### Crystals that contain nitrogen screened by density

One candidate at a time, PET-OMat-S calculations in UPET 0.3.1 give the density of 11 crystals that contain nitrogen until one reaches 4.53 g/cm³, within 0.20 g/cm³.

Candidates with their known mean atomic mass:

| candidate | mean atomic mass (u) |
|---|---|
| Cu2AgN (P4/mmm) | 62.24 |
| Zr5HfC2N4 (Pm) | 59.55 |
| Al2N (I4_1/amd) | 22.66 |
| TaNb3VN5 (Cm) | 58.06 |
| ZrTiCN (R3m) | 41.28 |
| HfTi2Nb2C2N3 (Imm2) | 52.61 |
| ScV2N2Cl (P-6m2) | 35.05 |
| ScAlIn4N6 (P3m1) | 51.27 |
| Fe14CoNiN4 (I4/mmm) | 47.77 |
| Al4GaBN6 (Cm) | 22.71 |
| YInN2 (Cmmm) | 57.94 |

In earlier results on crystals that contain nitrogen, mean atomic masses and densities mostly rise together: a higher mean atomic mass, a higher density. That guides the choice.

The first candidate is ScAlIn4N6. Its density comes out as 5.71 g/cm³. To bring the value down, the next candidate has a lower mean atomic mass: ZrTiCN (41.28 u). It returns 6.08 g/cm³. Mean atomic mass pointed one way, but the result for ZrTiCN went the other. The rule of thumb has limits. To bring the value down, the next candidate has a lower mean atomic mass: ScV2N2Cl (35.05 u). It returns 4.62 g/cm³. The search ends here, after three runs. This crystal is the one sought.